The aim of this part of the work was to locate the biaxial strain in the (001) plane for which the density of ScGa3O6 (Cm) equals 5.680 g/cm³ within a tolerance of 0.010 g/cm³. The calculations were carried out with GFN1-xTB in tblite 0.8.0. Since runs are possible only at -3.6, -2.4, -1.2 and 0 %, the answer is restricted to these values.

An initial calculation at 0 % yields 5.402 g/cm³. It is known that stretching a crystal usually lowers its density. As the current result was too low, this pointed to -2.4 % as the next setting, and the run there gave 5.584 g/cm³.

Drawing a straight line through the last two points suggests that the target is reached at roughly -3.7 %. At the nearest available setting, -3.6 %, the calculation yields 5.675 g/cm³. This is close enough to the target of 5.680 g/cm³ to fall within the tolerance, which ended the search.